## Selection of a crystal by longitudinal speed of sound from crystals of space group R-3

We sought, among 9 crystals of space group R-3, a crystal with a longitudinal speed of sound of 4.068 km/s to within 0.030 km/s. Candidates were calculated one after another with PBEsol using VASP 6.6.1. Earlier calculations provide the mean nearest-neighbour distance for all candidates, as summarised below.

| candidate | mean nearest-neighbour distance (Å) |
|---|---|
| ScGaBi2O6 | 2.0831 |
| Zn3CdSe8 | 2.4705 |
| ScAlBi2O6 | 2.0344 |
| HfZnO3 | 2.0280 |
| NaSbO3 | 2.0627 |
| AlGaF6 | 1.8231 |
| ScInBi2O6 | 2.1706 |
| CaPbO3 | 2.1870 |
| La2CdSiO6 | 1.9647 |

The choice of candidates was guided by earlier results for crystals of space group R-3, in which a larger mean nearest-neighbour distance mostly goes with a lower longitudinal speed of sound. The first candidate, ScGaBi2O6, gives a longitudinal speed of sound of 4.964 km/s. Since the result is too high, CaPbO3, whose mean nearest-neighbour distance is larger at 2.1870 Å, was calculated next, giving 5.057 km/s. The result for CaPbO3 runs counter to the rule of thumb, and the mean nearest-neighbour distance therefore cannot be the only consideration. To lower the result, we selected a crystal with a larger mean nearest-neighbour distance: Zn3CdSe8, at 2.4705 Å. Its calculation yields 4.078 km/s. As this value matches the target within the tolerance, the search ends with this crystal, after three runs in total.